For TaSiC2 (P6_3mc), the aim is a change in volume per atom of -5.3 %, within 0.2 %, and the pressure needed for it is sought through calculations with PBE in GPAW 26.7.0. Runs could be performed at 3, 6, 9 and 12 GPa and at no other settings.

To begin with, a run at 9 GPa gives -4.1 %. Too high as it stands, the result leaves the direction open, so the next run is placed at 6 GPa. It gives -2.8 %. A straight line through the last two runs reaches the target at about 11.8 GPa. The nearest available setting is 12 GPa, which gives -5.3 %. Since this is within the tolerance of the target value, the search was complete after three runs.

In the table that follows, the runs discussed above are given in chronological order.

```json
[
  {"pressure (GPa)": 9, "change in volume (%)": -4.1},
  {"pressure (GPa)": 6, "change in volume (%)": -2.8},
  {"pressure (GPa)": 12, "change in volume (%)": -5.3}
]
```